Which of 12 crystals that contain copper has a lattice thermal conductivity at 300 K of 22.60 W/(m K), within 0.90 W/(m K)? We calculate the lattice thermal conductivity at 300 K for one candidate at a time. Each run uses PET-OMat-S in UPET. For each candidate, the transverse speed of sound is already known from previous calculations. The table collects them.

| candidate | structure | transverse speed of sound (km/s) |
|---|---|---|
| InCuSe2 | I-42d | 1.926 |
| Li2CuSb | F-43m | 2.341 |
| GaCuHg2S4 | I-4 | 1.994 |
| GaIn2Cu3O6 | C2/m | 2.711 |
| ScIn2Cu3O6 | C2/m | 2.820 |
| AlIn2Cu3O6 | C2/m | 3.031 |
| CuScO2 | R-3m | 3.212 |
| ZnCu2GeSe4 | I-4 | 2.282 |
| CuInS2 | I-42d | 2.311 |
| AlCuO2 | R-3m | 3.861 |
| GaCuHg2Se4 | I-4 | 1.702 |
| GaCuHg2Te4 | I-4 | 1.620 |

Earlier results for crystals that contain copper show a trend. Those with a higher transverse speed of sound mostly have a higher lattice thermal conductivity at 300 K. We use this to choose the next candidate.

We begin with CuInS2, which gives 7.22 W/(m K). The last result is too low. We therefore try AlIn2Cu3O6, whose transverse speed of sound of 3.031 km/s is higher. This gives 13.22 W/(m K). We are below the target. Next is CuScO2, with a higher transverse speed of sound of 3.212 km/s. Its result is 22.90 W/(m K). This is the crystal we were looking for. The search stops here.